Target formation energy among crystals that contain strontium

This page records a search among 11 crystals that contain strontium for a formation energy of −0.67 eV/atom, within 0.10 eV/atom. Each candidate is calculated in turn with r2SCAN in GPAW. The table below gives the known mean atomic mass of every candidate.

| candidate | structure | mean atomic mass (u) |
|---|---|---|
| Sr3ZrHf2O9 | P4/mmm | 57.00 |
| Sr2HfSnO6 | P4/mcc | 56.84 |
| Sr2PdS3 | Immm | 62.97 |
| Sr3Sc2HfO9 | P-3m1 | 45.02 |
| SrMgTe2 | P4/mmm | 91.78 |
| SrHfAl2O6 | P4/mmm | 41.61 |
| SrPd2Sb2 | I4/mmm | 108.80 |
| Rb5Sr2Bi3 | I4/mmm | 122.95 |
| BaSr3Ca2Mo2O12 | P-4m2 | 43.21 |
| Sr2HfRuO6 | I4/m | 55.08 |
| BaSrTaSnO6 | P4/mmm | 62.06 |

Previous calculations on crystals that contain strontium mostly show a higher formation energy for those with a higher mean atomic mass. The search was guided accordingly. The search is started with SrMgTe2. Its formation energy is found to be −1.38 eV/atom. Too low a value is found, so the search moves to a higher mean atomic mass. For SrPd2Sb2, with 108.80 u, −0.82 eV/atom is obtained. The linear estimate from the last two results is a mean atomic mass of about 113.36 u. The remaining candidate nearest to that is Rb5Sr2Bi3, at 122.95 u, and it gave −0.70 eV/atom. The target of −0.67 eV/atom is met within the tolerance, so this crystal is the one that was looked for.